A search among crystals of two elements for a given Fermi velocity

Among 8 crystals of two elements, one with a Fermi velocity of 5.58 ×10⁵ m/s, within 0.08 ×10⁵ m/s, is sought. Candidates are calculated one at a time with r2SCAN+SOC in the unnamed code. Each candidate's mean atomic mass, known beforehand, is given below.

```
candidate  structure  mean atomic mass (u)
AsTe2      CdI2 type                110.04
Nb2Mo         I4/mmm                 93.92
PtSb       NiAs type                158.42
PtAs       NiAs type                135.00
PdTe       NiAs type                117.01
NiTe2      CdI2 type                104.63
TiW3           Fm-3m                149.85
V2Mo          I4/mmm                 65.94
```

In crystals of two elements, as earlier results show, the Fermi velocity mostly rises with the mean atomic mass, being higher where the mean atomic mass is higher, and the choice follows this.

First, PtAs is calculated, giving 5.95 ×10⁵ m/s. Too high. Moving to a lower mean atomic mass, the next candidate is PdTe (117.01 u), which gives 5.52 ×10⁵ m/s. With this value inside the tolerance, the search is complete after two runs.